**Screening crystals that contain aluminium for a target minimum direct gap**

Which of 11 crystals that contain aluminium has a minimum direct gap of 3.8 eV, within 0.1 eV? We calculate the minimum direct gap for one candidate at a time with PBE in CP2K. The table lists the volume per atom of each candidate from earlier calculations.

| candidate | volume per atom (Å³) |
|---|---|
| Al2Cu2TeSe3 (C2) | 23.776 |
| AlGa3P4 (P-43m) | 20.950 |
| AlGaIn2N4 (Pc) | 13.538 |
| Al2GaInP4 (P-4m2) | 22.217 |
| InAlN2 (R3m) | 13.363 |
| MgZnAl4Te8 (F-43m) | 29.113 |
| YAlO3 (I4/mcm) | 10.282 |
| LuNb2AlO8 (Cm) | 13.703 |
| AlFe2BiO6 (R3) | 11.392 |
| AlB2N3 (P3m1) | 7.511 |
| Al4SbAs2P (I-42m) | 24.398 |

For crystals that contain aluminium, earlier results link the two properties. Those with a larger volume per atom mostly have a smaller minimum direct gap. The next candidate is chosen on this basis. First candidate: AlGa3P4. Result: 1.7 eV. Below the target, so we move to a smaller volume per atom. AlFe2BiO6 has 11.392 Å³ and gives 0.8 eV. The result for AlFe2BiO6 moved away from the target, against the rule of thumb. So volume per atom is not all that counts. The search goes on. With the result too low, AlB2N3 is taken next, as its volume per atom of 7.511 Å³ is smaller. It gives 5.0 eV. A straight line through the last two results puts the target at a volume per atom of about 8.620 Å³. Among those left, YAlO3 comes nearest (10.282 Å³). It gives 3.7 eV. This crystal is the match. The search took four runs.